Which of 12 crystals that contain lithium has a density of 5.4 g/cm³, within 0.2 g/cm³? We calculated the density with RPBE in GPAW 26.7.0, one candidate at a time. The candidates and their previously known mean atomic mass are as follows.

\begin{tabular}{lrr}
\hline
candidate & structure & mean atomic mass (u) \\
\hline
Li2TaNbO6 & R3 & 38.37 \\
Li4Zn4AsP3 & P-43m & 38.09 \\
LiNbO3 & R3c & 29.57 \\
Li4Zn4As3P & P-43m & 45.42 \\
SrLi2HfGe2 & P-62m & 70.88 \\
Li3P & P6\_3/mmc & 12.95 \\
LiNbO3 & P4/mbm & 29.57 \\
LiAl3 & I4/mmm & 21.97 \\
Li3Bi & Fm-3m & 57.45 \\
Li2Zn2AsP & P-4m2 & 41.76 \\
LiAl2 & fluorite & 20.30 \\
LiAl & Fd-3m & 16.96 \\
\hline
\end{tabular}

Earlier results establish a tendency within crystals that contain lithium: those with a higher mean atomic mass mostly have a higher density. The candidates were chosen with this in mind.

We began with LiAl, for which the density is 1.7 g/cm³. To raise the result, we selected a crystal with a higher mean atomic mass: Li3Bi, at 57.45 u. Its calculation yields 4.8 g/cm³. Fitting a straight line to the last two points, the target corresponds to a mean atomic mass near 65.29 u. SrLi2HfGe2, at 70.88 u, is the nearest candidate left and yields 5.5 g/cm³. The result lies within the tolerance, and this crystal is therefore the one sought.